Selection of a crystal with a prescribed volume per atom from crystals of space group P4/mmm that contain selenium

Out of 13 crystals of space group P4/mmm that contain selenium, the search looks for one with a volume per atom of 24.031 Å³ ± 0.300 Å³. Each candidate is calculated in turn with r2SCAN+rVV10 in VASP.

The candidates and their known mean atomic mass are as follows.

| candidate | mean atomic mass (u) |
|---|---|
| SrMgSe2 | 67 |
| Cd2TeSe | 108 |
| Cd4Se3S | 90 |
| Sn2SeS | 87 |
| Pb4Se3S | 137 |
| Pb2TeSe | 155 |
| Pb2SeS | 131 |
| Ge2SeS | 64 |
| Mg2SeS | 40 |
| Sn2TeSe | 111 |
| Ge2TeSe | 88 |
| MgSnSe2 | 75 |
| GeSnSe2 | 87 |

In earlier results for crystals of space group P4/mmm that contain selenium, the volume per atom was mostly larger when the mean atomic mass was higher. This tendency is used to select among the candidates.

Mg2SeS is taken first. Its volume per atom comes out as 18.824 Å³.

Too low, so the search moves to a higher mean atomic mass. Ge2TeSe, with 88 u, gives 24.233 Å³.

After two runs, Ge2TeSe is found to meet the target, with 24.233 Å³.